### The biaxial strain in the (001) plane that brings TaW2Mo2 (C2/m) to a chosen volume per atom

Which biaxial strain in the (001) plane puts the volume per atom of TaW2Mo2 (C2/m) at 16.47 Å³, allowing 0.02 Å³ either way? Runs with EAM in LAMMPS provide the answer. The calculations could be run only at -0.8, 0, +0.8 and +1.6 %.

A first run at 0 % returns 16.17 Å³. The result is too low. Basic physics says that stretching a crystal usually gives it more volume. This makes +0.8 % the sensible next setting. It returns 16.33 Å³. By a linear estimate, the target lies near +1.50 %. The next run uses the closest setting, +1.6 %. It returns 16.48 Å³. That counts as a match for 16.47 Å³. The search stops after three runs.